The question is which of 11 crystals of space group Pm-3m that contain boron has a lattice parameter a of 4.6674 Å, within 0.0300 Å. The lattice parameter a is calculated with PBE in CP2K 2026.2, one candidate at a time. The table below gives the known mean atomic mass of every candidate.

```
candidate  mean atomic mass (u)
La3AlB                       91
AlFe3B                       41
YRh3B                        82
CaB6                         15
BaB6                         29
Sc3PbB                       71
Co3AlB                       43
Sc3SnB                       53
SrB6                         22
YB6                          22
LaRh3B                       92
```

The choice of candidate relies on earlier results for crystals of space group Pm-3m that contain boron. In those results, the lattice parameter a is mostly larger where the mean atomic mass is higher. Candidate one is BaB6. Its calculated lattice parameter a is 4.2846 Å. This lies below the target. Next is Sc3SnB, whose mean atomic mass is higher, at 53 u. Its result is 4.6572 Å. This crystal meets the target. No further candidates were checked.